The maximum atomic spin moment of crystals of space group P-6m2 that contain oxygen and the search for a match

Can one of 9 crystals of space group P-6m2 that contain oxygen reach a maximum atomic spin moment of 3.32 μB? A match within 0.10 μB counts. We test candidates one after another with PBEsol, run in Quantum ESPRESSO 7.5. The density of states near the Fermi level of every candidate is already known from earlier calculations. Here they are.

```
candidate  DOS within 0.2 eV of the Fermi level (states/eV per atom)
MnZnO2                                                          0.16
Y2CrCoO6                                                        0.62
La2MoN2O2                                                       0.27
Ti2Te2O                                                         0.91
Y2CoNiO6                                                        0.69
MnGa2GeO6                                                       0.14
ZnFeO2                                                          0.70
Ti2Se2O                                                         0.95
Y2AlCoO6                                                        0.38
```

Earlier results give a useful hint, at least for crystals of space group P-6m2 that contain oxygen. The densities of states near the Fermi level and maximum atomic spin moments mostly move in opposite directions. So a candidate with a higher density of states near the Fermi level likely has a smaller maximum atomic spin moment.

The search begins with Ti2Se2O. The calculation gives 0.37 μB.

Too low. La2MoN2O2 has a lower density of states near the Fermi level, namely 0.27 states/eV per atom, so it comes next. It gives 0.57 μB.

To bring the value up, we need a lower density of states near the Fermi level. MnGa2GeO6 has 0.14 states/eV per atom and gives 3.36 μB.

This crystal is the one that was sought, and the search stops.